**Screening crystals of space group Pm-3m that contain selenium by longitudinal speed of sound**

Among 11 crystals of space group Pm-3m that contain selenium, we look for one with a longitudinal speed of sound of 3.28 km/s within 0.06 km/s. PET-OMAD-S calculations in UPET 0.3.1 handle one candidate after the other. The mean atomic mass is available in advance for every candidate and appears in the table below.

```
candidate  mean atomic mass (u)
Sr4TeSe3                   89.4
Ge3PbSe4                   92.6
La4SeS3                    91.3
CaPb3Se4                  122.2
Ba4Se3S                   102.3
Mg3PbSe4                   74.5
Ca4TeSe3                   65.6
Sn3PbSe4                  109.9
Ca4Se3S                    53.7
Cd3PbSe4                  107.5
GePb3Se4                  126.3
```

For crystals of space group Pm-3m that contain selenium, earlier results link a higher mean atomic mass to a lower longitudinal speed of sound in most cases, and the choice of the next candidate follows this trend. Ba4Se3S comes first and gives a longitudinal speed of sound of 3.72 km/s. That is too high, so the next candidate has a higher mean atomic mass: CaPb3Se4, at 122.2 u. It gives 3.30 km/s. This crystal reaches the target of 3.28 km/s within the tolerance, and the search stops.